Calculations with PBE+U in VASP 6.6.1 were run one candidate at a time to find which of 12 crystals that contain gadolinium gives a maximum atomic spin moment of 6.99 μB within 0.01 μB.

From earlier calculations, the volume per atom was available for every candidate:

| candidate | volume per atom (Å³) |
|---|---|
| Ba2GdReO6 (Fm-3m) | 15.44 |
| Gd3Ni6Si2 (Im-3m) | 15.62 |
| Gd2Si2Sn (P4/mbm) | 22.82 |
| GdCu8As2P3 (Pmmn) | 15.23 |
| LiGdSiO4 (Pnma) | 12.65 |
| Gd6AlCd22 (Fm-3m) | 23.92 |
| Gd6Al4Ag12Pt (Im-3m) | 21.34 |
| GdMgSn (Pnma) | 26.11 |
| Gd2Ni7P4 (Pmn2_1) | 13.54 |
| BaGdGe (Pnma) | 32.36 |
| SrGdMn2O5 (I4/mmm) | 13.54 |
| Gd3AlSe2S4 (Cmc2_1) | 24.84 |

The candidates were ordered using a trend found in earlier results for crystals that contain gadolinium: those with a larger volume per atom mostly had a larger maximum atomic spin moment.

The search started with Ba2GdReO6, which gave 6.88 μB. Since the value fell short of the target, Gd2Si2Sn was chosen for its larger volume per atom of 22.82 Å³. The result was 6.96 μB. A straight-line estimate through the two latest results pointed to a volume per atom near 25.59 Å³. Among the candidates left, GdMgSn (26.11 Å³) was closest. Its result was 7.06 μB. Drawing a straight line through the last two points gave a volume per atom of about 23.81 Å³. Gd6AlCd22, with 23.92 Å³, was nearest among those left and yielded 7.00 μB. The result met the target of 6.99 μB within the tolerance, so this was the crystal being sought.